### ZrTi2 (P6/mmm): biaxial strain in the (0001) plane required for a given density

For ZrTi2 (P6/mmm), the biaxial strain in the (0001) plane giving a density of 5.497 g/cm³, to within 0.006 g/cm³, was sought through a series of calculations with PBEsol in GPAW. Calculations could be carried out only at 0, +0.5, +1 and +1.5 %.

The run at 0 % came first and gave 5.569 g/cm³. +0.5 % was tried next and gave 5.532 g/cm³. It had been chosen because the value was too high and because stretching a crystal usually lowers its density. From the last two runs, a linear estimate placed the target at roughly +0.97 %. The nearest setting available was +1 %, which gave 5.494 g/cm³. This was within the tolerance, and the search ended.